**Searching among crystals that contain antimony for a particular minimum direct gap**

My aim was a crystal with a minimum direct gap of 0.6 eV, within 0.1 eV, chosen from 8 crystals that contain antimony. I calculated each candidate's minimum direct gap in turn with PBE+rVV10L in VASP 6.6.1. All structures were first relaxed with PBEsol, and the calculations start from those. Each candidate's mean atomic mass was available before the search:

| candidate | structure | mean atomic mass (u) |
|---|---|---|
| AlGa2SbAs2 | Imm2 | 73.0 |
| Li3SbO4 | I4/mmm | 25.8 |
| CoSbO4 | Imma | 40.8 |
| Al2SbP | P-4m2 | 51.7 |
| InAlSb2 | F-43m | 96.3 |
| Sb4N3F3 | C2/m | 58.6 |
| BaCdSbF | P4/nmm | 97.6 |
| SbO2 | C2/c | 51.3 |

Earlier results for crystals that contain antimony show that those with a higher mean atomic mass mostly have a smaller minimum direct gap, and I used this to guide my choice.

1. The first candidate is BaCdSbF, and its minimum direct gap comes out as 0.3 eV.
2. Falling short of the target, I turned to a crystal with a lower mean atomic mass, InAlSb2 at 96.3 u. It gives 0.5 eV.

That value is what I was looking for, so the search ends with this crystal.